At which biaxial strain in the (001) plane does the band gap of GaInP2 (P-4m2) come to 1.82 eV, to within 0.01 eV? We answer this question with mBJ calculations in VASP 6.6.1. Before these calculations, the structures were relaxed with a different method, PBEsol. The admissible settings for a run are -2.4, -1.2, 0, +1.2 and +2.4 %. No other values can be treated.

We begin at 0 %, which yields 2.00 eV. The value exceeds the target, but one run does not tell us which way to proceed. We therefore try +1.2 %, which gives 1.95 eV.

The change was in the right sense but too small. The next run is therefore made further on, at +2.4 %, and gives 1.82 eV. At +2.4 % we obtain 1.82 eV, which is within the required tolerance of the target. This concludes the search after three runs.

The table that follows records each of the preceding runs, listed in the order in which they were carried out.

```
strain (%)	band gap (eV)
0	2.00
1.2	1.95
2.4	1.82
```